Among 10 crystals of space group F-43m, one with a mean nearest-neighbour distance of 1.8659 Å within 0.0400 Å is sought. Each candidate is calculated separately using CHGNet 0.3.0 in the chgnet package.

The table lists the mean atomic mass of the candidates, which is already available.

| candidate | mean atomic mass (u) |
|---|---|
| BaLaPbPO6 | 61.04 |
| NbFeCoSi | 58.94 |
| InFeAgPd | 96.24 |
| BaNaNbBiO6 | 55.82 |
| TiNi4SiO8 | 31.34 |
| SrFePbBiO6 | 65.56 |
| FeCoAgPb | 107.46 |
| CaAu5 | 170.82 |
| TiZn4SiO8 | 33.25 |
| BaCaNbFeO6 | 42.22 |

Earlier results for crystals of space group F-43m show that those with a higher mean atomic mass mostly have a larger mean nearest-neighbour distance. This was used to guide the choice.

The first candidate is BaCaNbFeO6, with a mean nearest-neighbour distance of 2.1842 Å.

The value exceeds the target. Next is TiNi4SiO8, whose mean atomic mass is lower, at 31.34 u. The result is 1.8442 Å.

The result matches the target of 1.8659 Å, so this is the crystal sought. The search took two runs.